## The lattice thermal conductivity at 300 K of crystals of two elements and the choice of a suitable crystal

From 10 crystals of two elements, a crystal is to be identified whose lattice thermal conductivity at 300 K is 64.6 W/(m K), within 10.0 W/(m K). The lattice thermal conductivity at 300 K is obtained one candidate at a time from r2SCAN calculations in VASP 6.6.1.

The transverse speed of sound of each candidate is known from earlier calculations and is listed below.

```
candidate,transverse speed of sound (km/s)
BAs (zinc blende),5.134
Si7Ge (I-42m),4.984
MgTe (wurtzite),1.898
TiO2 (I4_1/amd),4.043
Si5Sn (P3m1),4.217
InSb (zinc blende),2.012
SnO2 (rutile),3.794
AlN (wurtzite),6.395
TeO3 (R-3c),4.299
AlN (R3m),6.405
```

Among crystals of two elements, a higher transverse speed of sound has in earlier results mostly gone with a higher lattice thermal conductivity at 300 K, and the search is guided accordingly.

Starting with Si5Sn, the calculated lattice thermal conductivity at 300 K is 48.9 W/(m K). The result lies below the target. The next choice is therefore TeO3, whose transverse speed of sound of 4.299 km/s is higher. Its result is 59.9 W/(m K). This crystal is therefore the one sought, and the search ends.